At which pressure does the lattice parameter a of CoW2B2 (Immm) reach 3.158 Å within 0.001 Å? Determined by calculations with PBEsol in VASP. Calculations can be run at 0, 2, 4 and 6 GPa and at no other settings.

Starting at 0 GPa, the result is 3.164 Å. It is known that pressure usually shortens the lattice parameters. With the value too high, this favours 4 GPa, which gives 3.153 Å.

By a straight line through the last two runs, the target lies at about 2.2 GPa. Run at 2 GPa, the nearest available: 3.158 Å. The search is complete after three runs, as this result lies within tolerance.

Each run above, listed in sequence:

| pressure (GPa) | a (Å) |
|---|---|
| 0 | 3.164 |
| 4 | 3.153 |
| 2 | 3.158 |